### Finding the right biaxial strain in the (10-10) plane for a chosen in-plane stress in WS2 (R3m)

Our target is an in-plane stress of -3.3 GPa for WS2 (R3m), within 0.3 GPa, and the setting to vary is the biaxial strain in the (10-10) plane. Each run is an optB88-vdW calculation in CP2K 2026.2. Only certain settings are open to the calculations here, namely -2, -1, +1 and +2 %.

A first calculation at +1 % comes out at 1.4 GPa. Because more stretching needs more tensile stress, a value that is too high points towards -2 %. Running that setting yields -3.4 GPa. This falls within the tolerance of the target, and the search ends after two runs.